Using PBEsol in the unnamed plane-wave code, the Drude plasma energy is calculated for candidates from 12 crystals of space group Cmcm in turn until one lies within 0.20 eV of 5.38 eV.

Earlier calculations give the volume per atom for every candidate, as shown in the following table.

| candidate | volume per atom (Å³) |
|---|---|
| ZrAl | 19.20 |
| In | 25.78 |
| ScSi2 | 16.19 |
| VB | 8.85 |
| Cu2Pt | 12.71 |
| CaSn | 29.34 |
| CaGe | 24.01 |
| LaGa | 26.50 |
| LaNi | 21.68 |
| CaSi | 23.02 |
| LaAu | 26.61 |
| WB | 10.26 |

The candidates are crystals of space group Cmcm. For such crystals of space group Cmcm, earlier results link a larger volume per atom with a lower Drude plasma energy in most cases. The choice relies on this link.

1. The search starts with LaAu, which gives 4.00 eV.
2. The value falls short of the target, so the search moves to a smaller volume per atom. CaSi, at 23.02 Å³, gives 3.03 eV.
3. The value for CaSi went the wrong way, which shows that volume per atom does not fully determine the result. The search continues. To bring the value up, ScSi2 is calculated next, with a smaller volume per atom of 16.19 Å³. It yields 5.38 eV.

With this result the target of 5.38 eV is met, and the search stops after three runs.